At which thickness of a film with (001) faces does the electron affinity of AlAs (Pa-3) reach 3.4 eV, within 0.1 eV? I answer this with HSE06@PBE calculations in GPAW 26.7.0. I used structures that had been relaxed beforehand with r2SCAN. I can give results for 3.5, 7, 10.4 and 13.9 Å only, since these are the settings at which runs are possible.

At 7 Å, the first result is 3.6 eV.

As the value is too high and one run leaves the direction open, my second run is at 3.5 Å, with 3.4 eV. This is within the tolerance, so I stopped after two runs.